## Searching crystals of space group I-4m2 that contain antimony for a given mean nearest-neighbour distance

The question is which of 15 crystals of space group I-4m2 that contain antimony has a mean nearest-neighbour distance of 2.747 Å, within 0.010 Å. I calculated the mean nearest-neighbour distance with PBE in CP2K, one candidate at a time.

Known mean atomic mass for all candidates:

| candidate | mean atomic mass (u) |
|---|---|
| In3SbP2 | 88.03 |
| AlIn2Sb3 | 103.65 |
| Ga2InSb3 | 103.26 |
| In3SbAs2 | 102.68 |
| Al5SbAs2P2 | 46.85 |
| YGeSbS4 | 58.79 |
| Al3SbAs2 | 58.76 |
| GeSb2Se4 | 90.29 |
| Ga3SbAs2 | 80.13 |
| Ga3Sb2As | 87.94 |
| Al2GaSbAs2 | 65.88 |
| Al3Sb2P | 59.24 |
| GeSb2S4 | 63.48 |
| Al8Sb4AsP3 | 54.42 |
| In3SbN2 | 82.37 |

What helps here is that, in earlier results for crystals of space group I-4m2 that contain antimony, a higher mean atomic mass has mostly come with a larger mean nearest-neighbour distance. So the mean atomic mass can guide which one to check.

1. The first candidate is In3SbN2, and its mean nearest-neighbour distance comes out at 2.348 Å.
2. Too low means going to a higher mean atomic mass. For AlIn2Sb3 (mean atomic mass 103.65 u) the result is 2.800 Å.
3. A straight line through the last two results puts the target at a mean atomic mass of about 101.15 u. Of the candidates left, In3SbAs2 is closest (102.68 u), and it gives 2.733 Å.
4. The value falls short, so the search moves to a higher mean atomic mass. Ga2InSb3, with 103.26 u, comes out at 2.742 Å.

This one meets the target of 2.747 Å, so the search ends here after four runs.